### Search for the biaxial strain in the (001) plane that gives ZrN (rock salt) a target strain normal to the plane

The question is at which biaxial strain in the (001) plane the strain normal to the plane of ZrN (rock salt) reaches −0.6 %, within 0.1 %. Calculations with RPBE in the unnamed code answer it. Calculations can be performed at -3, -1.5, +1.5 and +3 % and at no other setting.

The first run is made at +3 %. It gives −1.2 %. Status: the value is too low. Known relation: a crystal that is stretched in a plane usually gets thinner across it. Next setting: −1.5 %. Result: 0.7 %. A linear estimate from the last two runs gives about +1.6 %. The closest setting available is +1.5 %. The run there gives −0.6 %. This value is within the tolerance around the target of −0.6 %. The search is complete after three runs.